**Crystals that contain magnesium screened for formation energy**

Which of 10 crystals that contain magnesium has a formation energy of -2.223 eV/atom, within 0.060 eV/atom? The formation energy is calculated with PBEsol in VASP 6.6.1, one candidate at a time.

We start from earlier calculations of the volume per atom. The table gives it for every candidate.

```
candidate,structure,volume per atom (Å³)
Mg4ZnCdTe6,Cm,32.61
Mg5HgTe5S,Cm,31.48
Mg2GaCuSe4,I-42m,23.76
Mg7ZnO8,Cmmm,9.38
MgCd2SeS2,I-4m2,25.07
CaMgMn3O8,Cm,10.69
MgZn2O3,Cm,11.86
Mg5ZnAl2,Amm2,19.37
Mg5Hg2O7,R-3m,10.71
Mg2Cd2HgSe5,R3m,27.56
```

Earlier results for crystals that contain magnesium show that a larger volume per atom mostly goes with a higher formation energy. This guides the choice among these candidates. The first candidate is Mg2GaCuSe4. Its formation energy comes out at -0.810 eV/atom. Above target. We move to a smaller volume per atom and calculate Mg7ZnO8, at 9.38 Å³. This gives -2.647 eV/atom. A linear estimate from the last two results points to a volume per atom of about 12.70 Å³. The closest candidate left is MgZn2O3, with 11.86 Å³. Its result is -1.900 eV/atom. By a linear estimate, the target corresponds to a volume per atom of about 10.79 Å³. Among those left, Mg5Hg2O7 (10.71 Å³) is closest. The calculation gives -2.020 eV/atom. This is too high. The next candidate should have a smaller volume per atom. CaMgMn3O8, at 10.69 Å³, gives -2.200 eV/atom. Its result meets the target of -2.223 eV/atom. This crystal is the answer.